CaMoO4 (I4_1/a): static permittivity as a function of biaxial strain in the (001) plane

Which biaxial strain in the (001) plane gives CaMoO4 (I4_1/a) a static permittivity of 11.64? The tolerance is 0.02. Runs with PBEsol in VASP 6.6.1 settle this. Only the settings -2, -1, 0, +1 and +2 % are available for runs.

The first run, at 0 %, gives 11.81.

The result is too high. A second point is needed to find the direction. At +2 % the value is 12.50.

The last change made matters worse. The setting -1 % lies on the other side. It yields 11.71.

The trend is right but incomplete. The run at -2 %, further along, gives 11.65.

The result matches the target of 11.64 within the tolerance. The search stops after four runs.

Every run is listed in the table that follows. The rows keep the order in which the runs were made.

| strain (%) | static relative permittivity |
|---|---|
| 0 | 11.81 |
| 2 | 12.50 |
| -1 | 11.71 |
| -2 | 11.65 |